For 9 crystals that contain oxygen I look for a minimum direct gap of 3.810 eV, allowing 0.100 eV. The minimum direct gap is calculated in VASP 6.6.1 with HSE06, one candidate after another. Earlier calculations give the following values of mean nearest-neighbour distance for the candidates.

| candidate | structure | mean nearest-neighbour distance (Å) |
|---|---|---|
| SiO2 | rutile | 1.757 |
| Ba3PbO4 | Amm2 | 2.505 |
| Li3NbO4 | I-43m | 1.969 |
| Ge2Bi2O7 | Fd-3m | 2.004 |
| BaTiO3 | P4mm | 2.074 |
| GeO2 | I-42d | 1.737 |
| SiO2 | P4_12_12 | 1.609 |
| GeO2 | P3_121 | 1.736 |
| MgAlNO | Pmc2_1 | 1.881 |

For crystals that contain oxygen, earlier results show that a smaller minimum direct gap mostly comes with a larger mean nearest-neighbour distance. This guides my choice among the candidates. Beginning with GeO2 (P3_121), I get 5.631 eV. That is too high, so I turn to a crystal with a larger mean nearest-neighbour distance: BaTiO3, whose mean nearest-neighbour distance is 2.074 Å. It gives 3.830 eV. This crystal fits 3.810 eV, and it ends the search after two runs.